Exercise: at which biaxial strain in the (100) plane does the volume per atom of K3TaNb2O9 (Cm) reach 12.56 Å³, within 0.03 Å³? We answer this with calculations using PBEsol in VASP 6.6.1. Only the following settings can be computed: -2, -1, 0, +1 and +2 %.

The first setting is 0 %. The value there is 12.78 Å³. The value so far is too high. We know that stretching a crystal usually gives it more volume. So the next setting is -2 %, on the side this points to. It gives 12.46 Å³.

Fit a straight line to the last two points. The target falls at about -1.4 %. So the next run is at -1 %. It gives 12.62 Å³. The search ends without a match. The results for -2 % and -1 % lie on either side of 12.56 Å³. Both miss the tolerance. We report -1 %, which comes closest with 12.62 Å³. Drawing a straight line between the two results gives about -1.4 % for the target.